## Matching a desired formation energy among crystals of space group P321 that contain fluorine

This search aims to find which of 8 crystals of space group P321 that contain fluorine reaches a formation energy of -2.725 eV/atom, to within 0.020 eV/atom. The calculations use PBE+U in VASP 6.6.1, one crystal after another.

The table below lists the mean atomic mass of each candidate, which is already known.

```
candidate    mean atomic mass (u)
LiMnInF6                    32.30
Na2LiFe6F18                 27.04
LiMnGaF6                    27.29
YCoAgF6                     41.08
LiMnAlF6                    22.54
KFeCoF6                     29.76
GaCoAgF6                    38.95
NaCrAgF6                    32.98
```

In earlier calculations on crystals of space group P321 that contain fluorine, a higher mean atomic mass has mostly been accompanied by a higher formation energy, which gives the search a sensible direction.

For KFeCoF6, the first crystal tried, the result is -2.666 eV/atom. That is too high, so the next candidate should have a lower mean atomic mass: Na2LiFe6F18, with 27.04 u. It gives -2.734 eV/atom. That is within the tolerance, so this crystal is the one the search was looking for, found after two runs.